Target for this search: a shear modulus of 50 GPa, within 1 GPa, among 12 crystals that contain lanthanum. Candidates are calculated in turn with PBEsol in VASP.

From earlier calculations, volume per atom is already known for each candidate:

| candidate | structure | volume per atom (Å³) |
|---|---|---|
| LiLa2TaO6 | P2_1/c | 12.71 |
| NaLi2LaP2 | P-3m1 | 18.65 |
| La2HfPbO6 | R-3 | 15.89 |
| LaVO4 | I4_1/amd | 14.93 |
| LaPd2Ge2 | I4/mmm | 18.95 |
| LaRh2Si2 | I4/mmm | 17.13 |
| LaGe | Pnma | 25.89 |
| LaScO3 | P2/m | 13.77 |
| LaScInN3 | I4mm | 14.18 |
| LaAl3Pd2 | P6/mmm | 18.21 |
| La4PS3 | Pm-3m | 24.98 |
| LaTlS2 | R-3m | 28.01 |

Guiding the choice is a rule from earlier results for crystals that contain lanthanum: as volume per atom rises, shear modulus mostly falls. Starting with LiLa2TaO6, the calculation gives 56 GPa. Since the result is above the target, LaVO4 is chosen next for its larger volume per atom of 14.93 Å³. Its result is 35 GPa. Joining the last two results by a straight line gives a volume per atom of about 13.34 Å³. LaScO3, with 13.77 Å³, is nearest among those left and yields 51 GPa. That matches 50 GPa closely enough, so the search stops after three runs.